The question is which share of Se replaced by S gives PtSeO (P3m1) a density of 9.1 g/cm³, with a tolerance of 0.1 g/cm³. rVV10 calculations in the unnamed plane-wave code settle it. Runs are restricted to 0, 25, 50, 75 and 100 %, and the search is confined to these settings.

The first run, at 25 %, gives 9.9 g/cm³. Too high, but the direction is not yet clear from a single run. A second run at 0 % gives 10.2 g/cm³. A straight line through the last two runs reaches the target at about 92 %. The nearest available setting, 100 %, gives 9.1 g/cm³. This is within the tolerance. The search is complete after three runs.

Taken together, the runs form the sequence shown in the table below, from first to last.

```
share replaced (%)	density (g/cm³)
25	9.9
0	10.2
100	9.1
```